We search for the biaxial strain in the (0001) plane that brings the mean nearest-neighbour distance of InAlN2 (P3m1) to 1.974 Å, allowing 0.001 Å, using revPBE in SIESTA. The available runs cover -1, -0.5, 0, +0.5 and +1 % and no other settings.

At +1 %, the first result is 1.989 Å. The value so far is too high. Since stretching a crystal usually moves its atoms apart, the next run moves to 0 %. It gives 1.981 Å. The straight line through the last two results meets the target at roughly -0.88 %. Running at the nearest setting, -1 %, gives 1.974 Å. With this, the target is met and the search is complete.

All runs so far are collected below in the order they were carried out.

```
strain (%),mean nearest-neighbour distance (Å)
1,1.989
0,1.981
-1,1.974
```